Searching films that contain sulfur for a given surface energy

Here's the question. We have 10 films that contain sulfur. Which one has a surface energy of 0.235 J/m², within 0.030 J/m²? We calculate the surface energy with PET-OMAD-S in UPET, one candidate at a time.

The table below shows the mean nearest-neighbour distance for each candidate. We have these from earlier calculations.

```
candidate        crystal structure    film  mean nearest-neighbour distance (Å)
MgS(110)                 rock salt   9.2 Å                               2.5104
GaCuSeS(010)                    Cc  11.7 Å                               2.2771
YPbPS(110)                  P4/mmm  11.5 Å                               2.7829
InTlS2(11-20)             P6_3/mmc   3.8 Å                               2.6519
MgCd4Se4S(100)                Imm2   4.3 Å                               2.5099
CdS(11-20)               NiAs type   7.6 Å                               2.6043
NaScTeS(11-20)                 R3m   6.0 Å                               2.6271
Pb5TeSe2S2(100)               I4mm   4.3 Å                               2.8110
FeSbS(010)                  P2_1/c  11.7 Å                               2.2616
TiS(11-20)                 WC type   6.4 Å                               2.3929
```

We look at earlier results for films that contain sulfur. Those with a larger mean nearest-neighbour distance mostly show a lower surface energy. So we choose with that in mind.

Start with MgCd4Se4S(100). It comes out at 0.332 J/m². That's above the target. We go for a larger mean nearest-neighbour distance: MgS(110), with 2.5104 Å. Result: 1.013 J/m². The result for MgS(110) moved away from the target. That goes against the rule of thumb. So the mean nearest-neighbour distance isn't all that counts. We keep going. Being above the target, the result points toward a larger mean nearest-neighbour distance, so we calculate Pb5TeSe2S2(100) (2.8110 Å) and find 0.233 J/m². That is within the tolerance of the target. So we have found it, after three runs.